# The band gap of crystals of three elements and how to select by it

Which of 11 crystals of three elements has a band gap of 4.957 eV, to within 0.200 eV? We calculate the band gap for one candidate at a time, using HSE06@PBE in GPAW 26.7.0. We start from structures that had already been relaxed with r2SCAN.

The mean atomic mass is already known for every candidate and is listed in the table below.

| candidate | mean atomic mass (u) |
|---|---|
| PbBrCl (Cmmm) | 108 |
| RbPF6 (R-3) | 29 |
| Cd2TeSe (C222) | 108 |
| Mg3Al2N4 (C2/c) | 20 |
| Cd4Te3Se (Cm) | 114 |
| GaB2N3 (Imm2) | 22 |
| RbAuSe (Cmcm) | 120 |
| GaTlTe2 (I4/mcm) | 132 |
| Na2GeO3 (Cmc2_1) | 28 |
| WGeO4 (P2_13) | 53 |
| CdAl2O4 (spinel) | 33 |

Earlier results for crystals of three elements show that mean atomic mass and band gap mostly move in opposite directions, so that a higher mean atomic mass tends to go with a smaller value of band gap. We use this to guide the choice among the candidates. First we calculate RbPF6 and obtain a band gap of 9.983 eV. Since the result is too high, we choose RbAuSe, whose mean atomic mass of 120 u is higher. The calculation gives 2.623 eV. This is too low, so we turn to a crystal with a lower mean atomic mass: WGeO4, whose mean atomic mass is 53 u. It gives 4.907 eV. This is the crystal we were looking for, and it took three runs to find it.